Screening crystals of three elements for a given minimum direct gap

Target: a minimum direct gap of 1.153 eV, within 0.200 eV. Candidates: 14 crystals of three elements. Each is calculated in turn with G0W0@r2SCAN in VASP 6.6.1. Geometries were not relaxed here. They were taken from a relaxation with r2SCAN. Candidates and their known mean atomic mass:

| candidate | mean atomic mass (u) |
|---|---|
| BaCN2 (R-3m) | 44 |
| HfTi3O8 (R-3m) | 38 |
| Zr2CN4 (P-3m1) | 36 |
| BaWS4 (I4_1/a) | 75 |
| Cd2PbSe3 (P3m1) | 111 |
| B5SbAs4 (R3m) | 48 |
| IrSbS (P2_13) | 115 |
| GaAl3N4 (P-43m) | 26 |
| Li2GeF6 (P321) | 22 |
| TiAl2Ru (F-43m) | 51 |
| MgZn2O3 (P3m1) | 34 |
| BaPtS3 (P6_3/mmc) | 86 |
| NbInPt (half-Heusler) | 134 |
| Li2PbF6 (P321) | 37 |

For crystals of three elements, earlier results indicate that the minimum direct gap is mostly smaller where the mean atomic mass is higher. The search uses this to decide which candidate to try.

The search starts with Li2GeF6. The result is 11.680 eV. This is too high. The next candidate is NbInPt, whose mean atomic mass is higher, at 134 u. It gives 1.029 eV. This is the one that was looked for, with the target of 1.153 eV met.